The density is calculated with PBEsol in VASP for one candidate at a time, until one of 8 crystals that contain indium gives 6.621 g/cm³ within 0.080 g/cm³. Known values of the mean atomic mass for all candidates are as follows.

```
candidate            mean atomic mass (u)
In3Cd5 (P3m1)                       113.3
Sc2AlIn5 (I4/mmm)                    86.4
YSc2InN4 (P4/mmm)                    43.7
Zn2In2Se3S (P4/mmm)                  78.7
LiInAg2 (Heusler)                    84.4
ScIn3C3 (P6_3/mmc)                   60.8
ZrIn (Pnma)                         103.0
InPtSn (I-4m2)                      142.9
```

In choosing among the candidates, use is made of the observation that, for crystals that contain indium, a higher mean atomic mass mostly goes with a higher density.

The first candidate is YSc2InN4, with a density of 5.846 g/cm³.

The result is too low. ScIn3C3, whose mean atomic mass is higher at 60.8 u, follows and gives 6.649 g/cm³.

This matches 6.621 g/cm³ within the tolerance, so the search is concluded with this crystal.